Here we search for the biaxial strain in the (001) plane at which the in-plane stress of CoNiSb6 (C2/m) equals 2.656 GPa to within 0.300 GPa, using PBE in VASP. Calculations are only available at the following settings: -2, -1, +1 and +2 %.

The first run, at -2 %, gives -3.227 GPa.

With the value too low at this point, the physics helps: more stretching needs more tensile stress. Following that, the next setting is -1 %, which gave -1.544 GPa.

The last step helped but did not go far enough, so we move on to +1 %. The result there is 1.420 GPa.

From a straight line through the two latest points, the target should lie near +1.8 %. At +2 %, the nearest available setting, we get 2.717 GPa.

That is inside the tolerance for a target of 2.656 GPa, so we stop after four runs.